Search among crystals that contain iron for a wanted net spin moment per atom

Calculations with r2SCAN (VASP 6.6.1) were run on one candidate after the other to find which of 11 crystals that contain iron has a net spin moment per atom of 1.2 μB, with a tolerance of 0.1 μB. Before these calculations, the structures had been relaxed with PBEsol.

The density of states near the Fermi level of each candidate, known from earlier calculations, is listed in the following table.

| candidate | structure | DOS within 0.2 eV of the Fermi level (states/eV per atom) |
|---|---|---|
| LaTi2FeO6 | I-42m | 0.398 |
| Hf2FePt3 | R-3m | 0.511 |
| HfFeCoNi | Pmm2 | 0.638 |
| FeCoPt | Imm2 | 0.842 |
| FeNi2Pt | Pmmm | 0.775 |
| MnFePb2O6 | P4/mmm | 0.252 |
| Fe2CoPd | P-6m2 | 0.931 |
| FeCo2 | P-6m2 | 1.009 |
| Fe2Ni | cubic Laves | 0.725 |
| InFePb | Ima2 | 0.488 |
| NdFeAsO | P4/nmm | 1.614 |

For crystals that contain iron, earlier results indicate that the net spin moment per atom is mostly larger where the density of states near the Fermi level is higher. This relation was used to choose candidates.

The first candidate is HfFeCoNi, with a calculated net spin moment per atom of 1.0 μB. Since the value is below the target, the next choice is FeNi2Pt, whose density of states near the Fermi level is higher at 0.775 states/eV per atom. The result is 1.2 μB. Hence this crystal is the one being looked for, and no further candidates need to be examined.